Let's find, for GaSe (single layer), the biaxial strain in its plane at which the film height is 4.79 Å, allowing 0.01 Å either way. The calculations are done with MACE-MPA-0 in MACE 0.3.16. Before guessing, remember that the setting can only be 0, +1, +2 and +4 %, because those are the runs we are able to do.

At 0 %, the first calculation comes out at 4.82 Å.

Look at where we started: an end of the range, and the value was already too high. Only one direction is left, so we go to +2 %, which gives 4.76 Å.

A linear estimate from the last two runs points to about +1.0 %. Taking the nearest available setting, +1 %, we get 4.79 Å.

Here the result is inside the tolerance, and the search is done after three runs.